Control of the lattice parameter c of Sc2InN3 (P-3m1) by way of the pressure

The aim is to find the pressure at which Sc2InN3 (P-3m1) has a lattice parameter c of 7.8264 Å, to within 0.0030 Å. Each run uses PET-OMat-S in UPET. No setting other than 0, 1.5, 3 and 4.5 GPa is available for a run.

Run one is made at 0 GPa and gives 7.8728 Å. So far the result is too high. It is known that pressure usually shortens the lattice parameters. The search therefore moves to 3 GPa, which gives 7.8270 Å. The target was 7.8264 Å. This result is within the tolerance, so no further run is needed.